The volume per atom of AlN (wurtzite) as a function of the biaxial strain in the (11-20) plane

At which biaxial strain in the (11-20) plane does the volume per atom of AlN (wurtzite) reach 10.061 Å³, within 0.020 Å³? We answer this with a series of r2SCAN calculations in VASP. Because the runs could be performed only at -2.4, -1.6, -0.8 and 0 %, the search for the wanted value is restricted to these settings.

We begin at 0 %, which yields 10.384 Å³. The value so far was too high. Because stretching a crystal usually gives it more volume, the next run used -0.8 %, which gave 10.270 Å³. From the last two runs, a linear estimate puts the target at roughly -2.27 %. At -2.4 %, the closest setting available, the result is 10.057 Å³. This meets the target of 10.061 Å³ within the tolerance, and the search stops.

For reference, the runs discussed so far are gathered below in the sequence in which they were performed.

| strain (%) | volume per atom (Å³) |
|---|---|
| 0 | 10.384 |
| -0.8 | 10.270 |
| -2.4 | 10.057 |